Which biaxial strain in the (010) plane brings Cs3Rb2KBr3Cl3 (Cmm2) to the target minimum direct gap?

Using PBE in FLEUR MaX-R8.1, we look for the biaxial strain in the (010) plane at which Cs3Rb2KBr3Cl3 (Cmm2) has a minimum direct gap of 4.150 eV, give or take 0.010 eV. Calculations are only available at the following settings: 0, +1.2, +2.4 and +3.6 %.

Our first run is at 0 % and gives 4.314 eV. A first run at the outermost setting gave a value that was too high. The only way to go from there is toward the other end, so we tried +1.2 % next and got 4.229 eV. A straight line through the last two runs reaches the target at about +2.3 %. The nearest available setting is +2.4 %, which gives 4.144 eV. That is inside the tolerance for a target of 4.150 eV, so we stop after three runs.